# Solution: choosing the share of Ge replaced by Si that gives Ge (diamond) its wanted maximum zone-centre vibration frequency

Sought is the share of Ge replaced by Si that brings the maximum zone-centre vibration frequency of Ge (diamond) to 487.88 cm⁻¹, to within 9.00 cm⁻¹, as calculated with PBEsol in GPAW. Only the following settings are available: 0, 12.5, 50, 75 and 100 %.

At 0 %, the first run gives 287.99 cm⁻¹. Result of the first run: too low, at an extreme setting. That leaves the settings on one side only. Next: 50 %, which gives 409.38 cm⁻¹. By a linear estimate from the last two runs, the target lies near 82 %. The closest setting available, 75 %, gives 486.03 cm⁻¹. The search therefore ends here, after three runs, with a result close enough to 487.88 cm⁻¹.

The table below collects every run from the steps above, in the order they were carried out.

| share replaced (%) | max. vibration at Γ (cm⁻¹) |
|---|---|
| 0 | 287.99 |
| 50 | 409.38 |
| 75 | 486.03 |